This search looks for the strain along [010] under uniaxial stress that brings the mean nearest-neighbour distance of HfO2 (Pca2_1) to 2.063 Å, with a tolerance of 0.001 Å, using vdW-DF calculations run in SIESTA. The available settings for this search are -3, -2, -1 and 0 %, so the answer has to be taken from these alone.

The initial setting is 0 %, and it gives 2.077 Å. With the value too high, the choice of the next setting follows from the fact that stretching a crystal usually moves its atoms apart. Accordingly, -1 % is tried next, and it yields 2.070 Å. From a straight line through the latest two values, the target falls at roughly -2.0 %. Running the nearest setting, -2 %, gives 2.065 Å. The change was in the right direction but too small, so we go on to -3 % and obtain 2.060 Å. Since the settings -3 % and -2 % are neighbours and their results bracket the target of 2.063 Å without either falling within the tolerance, no available setting satisfies the requirement. The closest is -2 %, which gives 2.065 Å. A straight-line estimate puts the target at about -2.4 %.